Among 9 crystals of space group Cm, I looked for one with a formation energy of -0.215 eV/atom, give or take 0.020 eV/atom. Each candidate was calculated separately with MACE-MPA-0+D3(BJ) in MACE. For each candidate, the volume per atom is already available from earlier calculations:

```
candidate      volume per atom (Å³)
Ga5InP6                        21.2
AlGa3In2Sb6                    30.5
GeSnBi4Se8                     27.3
Ta2As3P                        17.2
In3Sb3Te2SeS6                  25.1
Sb4Te3S3                       27.6
Zn2Al3GaO8                     10.1
WMoTe4                         24.9
Ga3In3Sb4P2                    28.4
```

For crystals of space group Cm, earlier results suggest that those with a larger volume per atom mostly have a higher formation energy too. That helps narrow down which candidate to try.

1. The first candidate is GeSnBi4Se8, and its formation energy comes out at -0.409 eV/atom.
2. Too low. Moving to a larger volume per atom, the next candidate is Ga3In3Sb4P2 (28.4 Å³), which gives -0.110 eV/atom.
3. That's above the target. Next is Sb4Te3S3, whose volume per atom is smaller at 27.6 Å³, and it gives -0.209 eV/atom.

It's within the tolerance, so this is the one. Total: three runs.